Which biaxial strain in the (001) plane gives TiC (rock salt) a strain normal to the plane of 0.87 %, within 0.08 %? Runs with PET-OMat-S in UPET 0.3.1 settle it. Runs are possible only at the following settings: -1.6, -0.8, +0.8 and +1.6 %.

The first run, at +1.6 %, gives -0.78 %. So far the result is too low. Because a crystal that is stretched in a plane usually gets thinner across it, the search moves to +0.8 %, which gives -0.41 %. The last two results, joined by a straight line, hit the target at about -1.97 %. A run at -1.6 %, the nearest setting, gives 0.84 %. The result lies within the tolerance, so no further run is needed.